Among 8 crystals of space group Pmm2 that contain oxygen, we look for a band gap of 1.332 eV, within 0.100 eV. One candidate at a time, PBEsol calculations in GPAW 26.7.0 give the band gap.

For each candidate, we already know the formation energy from previous calculations. The table collects these values.

```json
[
  {"candidate": "SrCaZr2O6", "formation energy (eV/atom)": -3.31},
  {"candidate": "VAuSeO", "formation energy (eV/atom)": -0.64},
  {"candidate": "SrHf2PbO6", "formation energy (eV/atom)": -2.96},
  {"candidate": "SrHf2SnO6", "formation energy (eV/atom)": -2.94},
  {"candidate": "Sr2ScTaO6", "formation energy (eV/atom)": -3.21},
  {"candidate": "ZrNbGe2O6", "formation energy (eV/atom)": -2.11},
  {"candidate": "Zr2HfSiO8", "formation energy (eV/atom)": -3.04},
  {"candidate": "ZrTiSn2O6", "formation energy (eV/atom)": -2.41}
]
```

For crystals of space group Pmm2 that contain oxygen, earlier results link a higher formation energy to a smaller band gap in most cases, and we pick candidates accordingly.

The first candidate is SrCaZr2O6, and its band gap comes out as 3.317 eV. We need a lower result, so we take ZrNbGe2O6, with a higher formation energy of −2.11 eV/atom. The calculation gives 0.000 eV. Fitting a straight line to the last two results gives about −2.59 eV/atom for the formation energy. The closest candidate left is ZrTiSn2O6 (−2.41 eV/atom), which yields 1.404 eV. This crystal matches the target of 1.332 eV, and the search ends.